Our question concerns Ta2O5 (C2/c): for which biaxial strain in the (001) plane is its volume per atom equal to 12.60 Å³, within a tolerance of 0.03 Å³? We answer it by calculation, using SevenNet with SevenNet-0. Only the settings -1.2, 0, +1.2 and +2.4 % are available for the calculations.

To begin with, we try 0 %, and the result is 12.43 Å³. The value so far is too low. We know that stretching a crystal usually gives it more volume, so the next setting to try is +2.4 %. It gives 12.77 Å³. A straight line through the last two results reaches the target at about +1.2 %. The nearest available setting is +1.2 %, which gives 12.60 Å³. The result meets the target of 12.60 Å³ within the tolerance, and no further runs are needed.